The aim is a mean nearest-neighbour distance of 2.1462 Å for Ba2TaBiO6 (C2/m), within 0.0005 Å. The strain along [001] under uniaxial stress required is searched for with LDA in SIESTA. Calculations are available for -0.75, 0, +0.75 and +1.5 % only.

The first calculation, at 0 %, results in 2.1421 Å. It is known that stretching a crystal usually moves its atoms apart. As the current value is too low, +0.75 % is run next and gives 2.1448 Å. The last step went the right way but not far enough, so +1.5 %, further on, is tried next. It gives 2.1473 Å. The results for the neighbouring settings +0.75 % and +1.5 % bracket the target of 2.1462 Å, and no setting in between is available. Neither is within the tolerance. +1.5 % is closest, with 2.1473 Å. By linear interpolation the target corresponds to about +1.17 %.